We look for the biaxial strain in the (0001) plane that gives Na2TaNbO6 (R3) a mean nearest-neighbour distance of 1.9984 Å, to within 0.0010 Å. Each run is a PBE calculation in Quantum ESPRESSO 7.5. For this search, the available settings are -2, -1, 0, +1 and +2 %. Values in between cannot be calculated.

The first run, at 0 %, gives 2.0064 Å. We know that stretching a crystal usually moves its atoms apart. The current value is too high. This points to -2 % as the next setting. The result is 1.9916 Å. Next comes a linear estimate. The last two runs point to about -1.1 %. At -1 %, the closest setting, the result is 1.9991 Å. This is within the tolerance. The search ends.